Calculations with PBEsol in the unnamed code serve to establish the pressure at which Co2RuSi6 (Immm) attains a lattice parameter b of 5.5750 Å, within 0.0030 Å. The available runs are restricted to the settings 0, 2.5, 5, 7.5 and 10 GPa.

The first run, at 0 GPa, gives 5.5871 Å. It is known that pressure usually shortens the lattice parameters. With the present value too high, the appropriate next setting is 5 GPa, and it gives 5.5585 Å.

A straight line through the last two runs reaches the target at about 2.1 GPa. The nearest available setting is 2.5 GPa, which gives 5.5746 Å. With this result the target of 5.5750 Å is met within the tolerance, and the search ends.